## Finding the biaxial strain in its plane that gives VBrO (single layer) a chosen film height

We want to find the biaxial strain in its plane at which VBrO (single layer) has a film height of 5.46 Å, to within 0.01 Å. The calculations are done with r2SCAN in the unnamed code. In this protocol, the allowed settings are fixed to 0, +1, +2 and +4 %. Intermediate settings cannot be run.

Run 1 is made at 0 %. Result: 5.50 Å. Because the opening run was made at an extreme setting and already gave a value that is too high, the search can only move in one direction. We continue with +2 %, which yields 5.39 Å.

From a linear estimate through the two most recent runs, the target should lie at about +0.7 %. The next run is at +1 %, the nearest available setting, and gives 5.44 Å. Since 0 % and +1 % are adjacent settings and their results lie on opposite sides of the target of 5.46 Å, the search cannot go further. Neither is close enough. Of the two, +1 % comes nearer, giving 5.44 Å. Drawing a straight line between the two results, the target would lie at about +0.7 %.

The table that follows records each run in turn, in the order of execution.

| strain (%) | height (Å) |
|---|---|
| 0 | 5.50 |
| 2 | 5.39 |
| 1 | 5.44 |